Among 8 crystals of space group I4_1md, we seek one with a band gap of 1.935 eV within 0.100 eV. The band gap is calculated for one candidate at a time with r2SCAN in GPAW 26.7.0.

Known values of mean atomic mass for the candidates are given below.

| candidate | mean atomic mass (u) |
|---|---|
| TaN | 97 |
| LaAlGe | 80 |
| W2Si3Ge | 87 |
| TaAs | 128 |
| HfTiO4 | 48 |
| TaP | 106 |
| ScTaO4 | 48 |
| Ba2S3 | 74 |

For crystals of space group I4_1md, prior data suggest that the mean atomic mass and the band gap move in opposite directions: a higher mean atomic mass mostly coincides with a smaller band gap. This relation is used to guide the search. We begin with W2Si3Ge, for which the band gap comes out as 0.000 eV. This result is too low, so a crystal with a lower mean atomic mass is chosen next: HfTiO4, with a mean atomic mass of 48 u. It gives 2.772 eV. This result is too high, so a crystal with a higher mean atomic mass is chosen next: Ba2S3, with a mean atomic mass of 74 u. It gives 1.884 eV. This crystal is therefore the one sought, and the search ends after three runs.